**Screening crystals of space group R3m for a chosen value of minimum direct gap**

The question is which of 11 crystals of space group R3m reaches a minimum direct gap of 1.832 eV within 0.300 eV. Each candidate gets its own G0W0@PBE calculation in VASP. The geometries come from an earlier relaxation with PBEsol.

I already have the mean atomic mass for all candidates, as follows.

| candidate | mean atomic mass (u) |
|---|---|
| NaCNO | 16 |
| AlGaO3 | 29 |
| KCNO | 20 |
| LiCNO | 12 |
| Hf2NiPtSn2 | 141 |
| SiGe | 50 |
| Cd2TeSe | 108 |
| CsGeBr3 | 89 |
| Zn2TeSe | 84 |
| ZnSiN2 | 30 |
| MgZnTe2 | 86 |

In earlier results for crystals of space group R3m, the mean atomic mass and the minimum direct gap mostly move in opposite directions, with a higher mean atomic mass usually meaning a smaller minimum direct gap. This guides my choice. For AlGaO3, the first candidate, I get 5.048 eV. Too high, so I move to a higher mean atomic mass and pick Zn2TeSe (84 u). The result is 1.452 eV. To bring the value up I go to a lower mean atomic mass: SiGe at 50 u gives 0.905 eV. Against the rule of thumb, SiGe takes the value further from the target. So the mean atomic mass is not the only factor, and the search continues. To bring the value up I go to a lower mean atomic mass: ZnSiN2 at 30 u gives 1.990 eV. So this is the one, found after four runs.